# The biaxial strain in the (001) plane at which PtS (P4_2/mmc) reaches a set band gap

This section looks for the biaxial strain in the (001) plane that gives PtS (P4_2/mmc) a band gap of 1.591 eV, within 0.005 eV. All runs use HSE06@PBE in GPAW. The structures used here come from an earlier relaxation with r2SCAN. Calculations are available only at -1.5, -0.75, 0, +0.75 and +1.5 %.

A first calculation at 0 % yields 1.544 eV. This value is too low. One run does not show which way to go. A second run is therefore made at -0.75 %. It gives 1.491 eV. A linear estimate gives about +0.67 %. The run is made at +0.75 %, as close as the settings allow. The result is 1.588 eV. The target of 1.591 eV is reached within the tolerance. The search ends after three runs.